**Setting the band gap of CdCu2SiSe2S2 (Fmm2) by adjusting the pressure**

The band gap of CdCu2SiSe2S2 (Fmm2) should come to 0.758 eV, within 0.005 eV. Runs with PBEsol in the unnamed plane-wave code search for the pressure that gives it. We can run at 0, 0.5, 1 and 2 GPa only.

A first run at 0 GPa yields 0.731 eV. The opening run took the outermost setting and fell short of the target. This leaves a single direction open. Moving to 1 GPa gives 0.781 eV. A straight line through the two latest runs hits the target at about 0.54 GPa. At 0.5 GPa, the nearest available setting, the result is 0.756 eV. With this result inside the tolerance, the search is complete.